The question is which of 12 phosphorus-doped crystals has a substitution energy of 3.0 eV, within 0.2 eV. The substitution energy is calculated for one candidate at a time with r2SCAN+D3(BJ)-ATM in the unnamed code. Earlier calculations give the change in volume per atom of each candidate, as listed below.

```
candidate,crystal structure,defect,change in volume (%)
Hf5Te4,I4/m,"P-doped, cell of 27 atoms",-1.1
HgSe,R3m,"P-doped, −1.2% biaxial strain in the (111) plane, cell of 32 atoms",-0.8
Sb2TeSe2,R3m,"P-doped, cell of 35 atoms",-1.2
MgO,I4/mmm,"P-doped, +0.8% biaxial strain in the (001) plane, cell of 54 atoms",2.1
W2SeS3,P3m1,"P-doped, cell of 24 atoms",-0.9
LiNbO2,P6_3/mmc,"P-doped, cell of 32 atoms",5.5
Bi2TeI,R-3m,"P-doped, cell of 32 atoms",-2.8
MoSeS,R3m,"P-doped, −3% biaxial strain in the (0001) plane, cell of 36 atoms",-1.6
GaAs,zinc blende,"P-doped, cell of 32 atoms",1.0
WSeS,P3m1,"P-doped, cell of 48 atoms",-0.4
Ti5C2N3,C2/m,"P-doped, cell of 30 atoms",3.5
WMo2Si6,C222,"P-doped, cell of 36 atoms",0.1
```

Guiding the choice is a trend seen in earlier results for phosphorus-doped crystals, where a larger change in volume per atom mostly goes with a higher substitution energy.

The first candidate is P-doped MoSeS, with a substitution energy of 2.1 eV. The value lies below the target, so the search turns to a larger change in volume per atom and takes P-doped W2SeS3, at -0.9 %. This gives 1.8 eV. Moving away from the target, the result for P-doped W2SeS3 goes against the rule of thumb, and the change in volume per atom is evidently not all that counts. The search goes on. With the result too low, P-doped WMo2Si6 is chosen for its larger change in volume per atom of 0.1 %. It yields 1.2 eV. With P-doped WMo2Si6, the result moves away from the target, so the change in volume per atom cannot be all that matters. The search proceeds. With the result too low, P-doped MgO is chosen for its larger change in volume per atom of 2.1 %. It yields 10.0 eV. From a linear estimate through the last two results, the target lies near a change in volume per atom of 0.5 %. The closest remaining candidate is P-doped GaAs, at 1.0 %, which gives 2.9 eV. Thus the crystal being looked for is found after five runs.